**Choice of a crystal among crystals that contain ruthenium by density of states near the Fermi level**

A density of states near the Fermi level of 0.449 states/eV per atom, within 0.030 states/eV per atom, is the target for a search among 12 crystals that contain ruthenium. The calculations use r2SCAN+rVV10 in the unnamed plane-wave code, one candidate after another. All structures come from an earlier relaxation with PBE.

Known values of the mean atomic mass for all candidates:

| candidate | mean atomic mass (u) |
|---|---|
| Fe3RuN (C2) | 57 |
| SrCaRu2O6 (I-42m) | 43 |
| CuAuPtRu (Pmm2) | 139 |
| ZrNiRuSi2 (I-4m2) | 61 |
| NiRu3 (Cmc2_1) | 90 |
| Co3RuSi4 (R3) | 49 |
| Mn3RuN (C2) | 56 |
| Ni3Ru (R-3m) | 69 |
| BaSrRu2O6 (I-42m) | 52 |
| SrRu2PbO6 (I-42m) | 59 |
| PtRu3Si2Ge2 (Amm2) | 87 |
| Ni3RuN (C2/m) | 58 |

Among crystals that contain ruthenium, a higher mean atomic mass has mostly gone with a higher density of states near the Fermi level in earlier results, and the search uses this as a guide.

The first candidate is Ni3Ru, with a density of states near the Fermi level of 1.408 states/eV per atom.

This is too high, so the next candidate has a lower mean atomic mass: SrCaRu2O6, at 43 u. It gives 0.284 states/eV per atom.

By a linear estimate, the target lies at a mean atomic mass of about 47 u. The next candidate is Co3RuSi4, nearest at 49 u, with a result of 0.406 states/eV per atom.

Drawing a straight line through the last two results gives a mean atomic mass of about 51 u. BaSrRu2O6, with 52 u, lies nearest and yields 0.263 states/eV per atom.

Against the rule of thumb, BaSrRu2O6 moved the result away from the target. The mean atomic mass alone does not decide the outcome. Since the value lies below the target, ZrNiRuSi2 is chosen next for its higher mean atomic mass of 61 u. It yields 0.442 states/eV per atom.

This is the crystal that was looked for, and the search stops here.